Goal: pick, from 9 crystals that contain nitrogen, a crystal with an effective hole mass of 0.43 mₑ within 0.02 mₑ. The effective hole mass comes from PBEsol runs in the unnamed code, one candidate at a time.

We already know the minimum direct gap of each candidate from earlier calculations, listed here.

| candidate | structure | minimum direct gap (eV) |
|---|---|---|
| Ga3AlN4 | Cm | 2.37 |
| Sc2Al2InN5 | C2/m | 1.96 |
| BN | wurtzite | 8.21 |
| MgGeN2 | R-3m | 2.82 |
| Al2GaN3 | P6_3mc | 3.14 |
| ScInN2 | Pmn2_1 | 1.60 |
| Al5B3N8 | Pm | 3.79 |
| InBN2 | Cm | 0.87 |
| YSc2Al2N5 | R-3m | 1.33 |

Among crystals that contain nitrogen, those with a larger minimum direct gap mostly have a larger effective hole mass, according to earlier results. We use this to choose the next candidate. Starting with Ga3AlN4, we obtain 0.49 mₑ. That is too high, so the next candidate has a smaller minimum direct gap: Sc2Al2InN5, at 1.96 eV. It gives 0.60 mₑ. Contrary to the guiding rule, Sc2Al2InN5 lands further from the target. The minimum direct gap does not decide the outcome alone, and we go on. To bring the value down, we pick a crystal with a smaller minimum direct gap, InBN2 at 0.87 eV. It gives 0.37 mₑ. A straight line through the last two results puts the target at a minimum direct gap of about 1.15 eV. The closest remaining candidate is YSc2Al2N5, at 1.33 eV, and it gives 0.44 mₑ. This crystal satisfies the target of 0.43 mₑ within the tolerance, and the search closes after four runs.